For Ti (hcp), the strain along [0001] under uniaxial stress that gives a volume per atom of 16.763 Å³ within 0.008 Å³ is determined with PBEsol, using Quantum ESPRESSO 7.5. Only the settings 0, +0.75, +1.5 and +2.25 % are available for runs.

A first run is made at 0 % and gives 16.717 Å³.
The value obtained so far is too low. Since stretching a crystal usually gives it more volume, +1.5 % was run next, and 16.817 Å³ was obtained.
A linear estimate from the last two runs places the target at about +0.69 %. The run is made at +0.75 %, the nearest available setting, and gives 16.766 Å³.
This is within the tolerance, and the search ends after three runs.